# Finding the pressure that gives CoCu2Sn (Heusler) the wanted density

Problem: at which pressure does the density of CoCu2Sn (Heusler) reach 9.62 g/cm³, to within 0.03 g/cm³? We answer this with MACE-MPA-0 calculations in MACE. Keep in mind that calculations are available only at 0, 2, 4 and 8 GPa, so the answer has to be one of these settings.

A first run at 0 GPa gives 9.06 g/cm³. So far the result is too low. Recall that pressure raises the density. Following that, we try 2 GPa next and obtain 9.21 g/cm³. The linear estimate through the last two runs is about 7.5 GPa. At 8 GPa, the nearest setting available, the result is 9.60 g/cm³. This is within the tolerance, so the search stops here.